Calculations with PBE+D3(BJ), run in VASP, are used here to find which of 14 crystals that contain tellurium has a mean nearest-neighbour distance of 2.4749 Å, within a tolerance of 0.0200 Å, testing one candidate at a time.

The following table shows the mean atomic mass of each candidate, a property available before the search begins.

\begin{tabular}{lr}
\hline
candidate & mean atomic mass (u) \\
\hline
Bi4Sb4Te6Se3S3 (Pm) & 121.08 \\
Pt2Te3 (R-3m) & 154.59 \\
Sn2Te3Se (P3m1) & 116.53 \\
YSb3Te6 (R3m) & 121.98 \\
HfMoTe2S2 (P3m1) & 98.96 \\
Ga4Te3S3 (Cm) & 75.79 \\
Ga2Tl2TeSe3 (P3m1) & 114.09 \\
Sc2Sb2Te3Se3 (Cm) & 95.31 \\
NiSbTe4 (P2/m) & 115.14 \\
As8Te9 (R-3m) & 102.81 \\
Mo4TeSe3S4 (P3m1) & 73.05 \\
Bi3SbTe6 (R3m) & 151.43 \\
InPTe2S2 (C2) & 77.52 \\
Ga4SnTe7 (P-3m1) & 107.57 \\
\hline
\end{tabular}

Previous results for crystals that contain tellurium point to a pattern. Those with a higher mean atomic mass tend to have a larger mean nearest-neighbour distance, and this pattern steers the search.

First in line is Sc2Sb2Te3Se3, with a result of 2.7776 Å. To bring the value down toward the target, we take Mo4TeSe3S4, with a lower mean atomic mass of 73.05 u. Its result is 2.4622 Å. The value now falls within the accepted range around the target, so this is the crystal the search was after.